## Adjusting pressure to reach a target minimum direct gap in YbZnS2 (R-3m)

For YbZnS2 (R-3m), we look for the pressure that gives a minimum direct gap of 2.834 eV within 0.030 eV. The minimum direct gap is calculated with PBE, using VASP 6.6.1. Only the following settings can be used in a run: 0, 2, 4, 6 and 8 GPa.

At 8 GPa, the first run gives 2.941 eV. The result of the first run, made at the edge of the range of settings, was above the target. This leaves settings on one side only. Of these, 4 GPa is run next, with the result 2.683 eV. A linear estimate from the last two runs puts the target near 6.3 GPa. We use the closest available setting, 6 GPa. It gives 2.816 eV. The result meets the target of 2.834 eV within the tolerance. The search stops here.